**Adjusting strain along [001] under uniaxial stress to reach a target uniaxial stress for ReMoS4 (C2/m)**

This section determines the strain along [001] under uniaxial stress for which the uniaxial stress of ReMoS4 (C2/m) is −3.1 GPa within 0.3 GPa. All runs use r2SCAN+D3(BJ) in VASP. Runs are available at -2, -1, +1 and +2 % and at no intermediate or further settings.

Starting at −1 %, the calculated value is −1.5 GPa. Because more stretching needs more tensile stress, a value that is too high indicates which side to search. The next setting was −2 %, and the result was −3.1 GPa. The result is within the tolerance, which ends the search. In total, two runs were needed.